Here's the question. At what pressure does the volume per atom of AlGaIn2Se6 (P-6m2) reach 23.743 Å³, within 0.030 Å³? We answer it with PBEsol calculations in Quantum ESPRESSO. The choices are 0, 0.5, 1 and 1.5 GPa. Those are the only settings we can run.

First run: 0 GPa. Result: 24.290 Å³. Our value is too high. Because pressure lowers the volume per atom, the next step is 0.5 GPa. It gives 24.110 Å³. The straight line through the last two results reaches the target near 1.52 GPa. So next is 1.5 GPa, the closest we have. That gives 23.755 Å³. This one is within the tolerance. So we are finished. It took three runs.